The question is at which biaxial strain in the (001) plane the basal-plane lattice thermal conductivity at 300 K of C (diamond) reaches 2564 W/(m K), within 40 W/(m K). We answer it with PBEsol calculations in Quantum ESPRESSO. No settings other than -2, -1, +1 and +2 % can be used for a run.

At +2 %, the first calculation gives 1994 W/(m K). Because the opening run was made at an extreme setting and already gave a value that is too low, the search can only move in one direction. We continue with +1 %, which yields 2179 W/(m K). Drawing a straight line through the last two results, we expect the target near -1.1 %. The closest setting we can use is -1 %. It gives 2559 W/(m K). At -1 %, with 2559 W/(m K), the target of 2564 W/(m K) is met after three runs.